Which of 11 crystals that contain lead has a band gap of 1.7 eV, within 0.1 eV? We calculate the band gap for one candidate at a time, with LDA in VASP 6.6.1. The atomic positions and cells had been relaxed with HSE06 before these runs. Each candidate's mean atomic mass is known in advance. It is listed below.

| candidate | mean atomic mass (u) |
|---|---|
| SnPb4TeSe4 (R3m) | 139.1 |
| SnPbO3 (I4/mcm) | 74.8 |
| ScTaPb2O6 (I4/m) | 73.6 |
| K2Ge2Pb2O7 (P-3) | 57.7 |
| MgPb2S3 (Immm) | 89.1 |
| Nb6PbO16 (Amm2) | 44.4 |
| Pb2TeSe (C2/m) | 155.2 |
| ScTaPb2O6 (P2_1/c) | 73.6 |
| ScTaPb2O6 (Fm-3m) | 73.6 |
| Pb5Te3Se2 (R-3m) | 157.7 |
| SiPbO4 (F-43m) | 49.9 |

Earlier results hold a useful hint for crystals that contain lead. Those with a higher mean atomic mass tend to have a smaller band gap. So the mean atomic mass guides the search. We start with SiPbO4. The result is 1.2 eV. Too low. We need a lower mean atomic mass, so we take Nb6PbO16 (44.4 u). It gives 1.6 eV. The result is close enough to 1.7 eV, and the search stops here.